## Selecting among crystals with the zinc-blende structure by lattice parameter a

The task is to find a crystal with a lattice parameter a of 5.2618 Å, within 0.0700 Å, among 11 crystals with the zinc-blende structure. Each candidate is calculated separately with PBE in CP2K 2026.2. For each candidate, the mean atomic mass is known in advance, as listed below.

```
candidate	mean atomic mass (u)
MgSe	51.64
ZrN	52.62
CuF	41.27
YN	51.46
InI	120.86
RuGe	86.85
MgS	28.18
SiSn	73.40
MgO	20.15
MgTe	75.95
AlSb	74.37
```

Among crystals with the zinc-blende structure, a higher mean atomic mass has mostly gone with a larger lattice parameter a in earlier results. The search uses this to choose among the candidates.

A first calculation for SiSn gives a lattice parameter a of 6.0863 Å. This is too high, so a crystal with a lower mean atomic mass comes next. It is YN, with a mean atomic mass of 51.46 u, and it gives 5.2845 Å. With 5.2845 Å, YN lies within the tolerance. The search ends after two runs.